# Finding the share of Na replaced by Ag that gives NaLiSe (half-Heusler) a target lattice parameter a

Question: at which share of Na replaced by Ag does the lattice parameter a of NaLiSe (half-Heusler) reach 6.4083 Å, within 0.0100 Å? We answer it with calculations using PET-OMat-S in UPET. The available settings are 0, 25, 50, 75 and 100 %. There are no runs at any other setting.

The first run is at 100 % and gives 6.2718 Å. Too low at an extreme setting means the search can only move one way. The next run uses 50 % and returns 6.3719 Å. A linear estimate from the last two runs gives about 32 %. The closest available setting is 25 %, and it gives 6.4281 Å. So the target of 6.4083 Å is bracketed by the neighbours 25 % and 50 %, yet both fall outside the tolerance. That ends the search with no setting found. 25 % is closest, giving 6.4281 Å. On a straight line between the two, the target would sit at about 34 %.

Here are all the runs from above, in the order they were done.

```
share replaced (%)   a (Å)
100                 6.2718
50                  6.3719
25                  6.4281
```